Using PBE in CP2K 2026.2, we search for the biaxial strain in the (001) plane at which the minimum direct gap of ZrHfSi2Ge4O16 (C2/m) equals 1.802 eV, give or take 0.009 eV. Structural relaxation was carried out earlier with PBEsol and not repeated for these calculations. Since calculations could be done at -2.25, -1.5, -0.75 and 0 % only, the question must be answered among these values.

We begin at 0 % and obtain 1.683 eV. Starting from the end of the range gave a value that was too low. That leaves settings on one side only. With -1.5 % the result is 1.796 eV. We have thus reached 1.802 eV within the tolerance, and the search finishes here.